We search 11 crystals of space group C2/c for one with a band gap of 1.9 eV, within 0.1 eV, and calculate each candidate in turn with PBEsol in VASP. For each candidate, we already know the formation energy from previous calculations. The table collects these values.

<table>
<tr><th>candidate</th><th>formation energy (eV/atom)</th></tr>
<tr><td>Na2Al3AgO6</td><td>−2.374</td></tr>
<tr><td>CeHfO4</td><td>−3.554</td></tr>
<tr><td>Mo2F5</td><td>−1.754</td></tr>
<tr><td>MgSe2O5</td><td>−1.406</td></tr>
<tr><td>Si6Sn5</td><td>0.268</td></tr>
<tr><td>GaCuSi2O6</td><td>−2.203</td></tr>
<tr><td>Cr2F5</td><td>−2.407</td></tr>
<tr><td>KVSe2</td><td>−0.873</td></tr>
<tr><td>Nb2O5</td><td>−2.764</td></tr>
<tr><td>KCoSe2</td><td>−0.571</td></tr>
<tr><td>TaNbC2</td><td>−0.661</td></tr>
</table>

For crystals of space group C2/c, earlier results link a higher formation energy to a smaller band gap in most cases, and we pick candidates accordingly.

We start with Cr2F5, which gives 0.3 eV.

The result is too low. Next comes CeHfO4, whose formation energy is lower at −3.554 eV/atom, and it yields 1.9 eV.

The search therefore ends with this crystal as the one we are looking for.